The question is which shear strain between [110] and [001] brings the Fermi velocity of TiNbRu2 (P4/mmm) to 3.329 ×10⁵ m/s, within 0.004 ×10⁵ m/s. Each run uses revTPSS in VASP. Structural relaxation used a different method, PBE. Available settings for runs: 0, +1.2, +2.4 and +3.6 %, and none in between.

A first calculation at 0 % yields 3.370 ×10⁵ m/s.

The first run used the extreme setting and gave a value that is too high, so only settings on one side remain. The next is +1.2 %, which gives 3.358 ×10⁵ m/s.

A straight line through the last two runs reaches the target at about +4.1 %. The nearest available setting, +3.6 %, gives 3.289 ×10⁵ m/s.

A linear estimate from the last two runs puts the target near +2.2 %. The closest setting, +2.4 %, yields 3.329 ×10⁵ m/s.

That meets the target of 3.329 ×10⁵ m/s within tolerance. The search stops here, after four runs.